We looked for a crystal with a maximum zone-centre phonon frequency without LO shift of 86.18 cm⁻¹, give or take 20.00 cm⁻¹, among 14 crystals that contain tin. Candidates were calculated one by one with SCAN in VASP. Earlier calculations have already provided the mean nearest-neighbour distance for all candidates. They are:

| candidate | structure | mean nearest-neighbour distance (Å) |
|---|---|---|
| SiSn | Pmma | 2.5091 |
| Mg2Sn | antifluorite | 2.9269 |
| SnP | rock salt | 2.7784 |
| SiSn | P-6m2 | 2.4794 |
| SnO2 | P4_2/nmc | 2.0220 |
| Sn3Se2S | P-3m1 | 2.9556 |
| GeSn | zinc blende | 2.6547 |
| Sn2TeS | P4/mmm | 3.0503 |
| SrSnO3 | cubic perovskite | 2.1977 |
| HfSnO3 | P4mm | 2.0789 |
| HfSnO4 | Cmmm | 2.0661 |
| BaSnO3 | cubic perovskite | 2.2345 |
| TiNiSn | half-Heusler | 2.5441 |
| GeSn2Te2Se | P-3m1 | 3.0029 |

Earlier results for crystals that contain tin show that those with a larger mean nearest-neighbour distance mostly have a lower maximum zone-centre phonon frequency without LO shift. This helps decide which candidate to try next. We start with SrSnO3, which gives 697.77 cm⁻¹. Too high. We move to a larger mean nearest-neighbour distance and try Sn2TeS (3.0503 Å), which gives 95.55 cm⁻¹. That matches the target of 86.18 cm⁻¹, so the search ends here.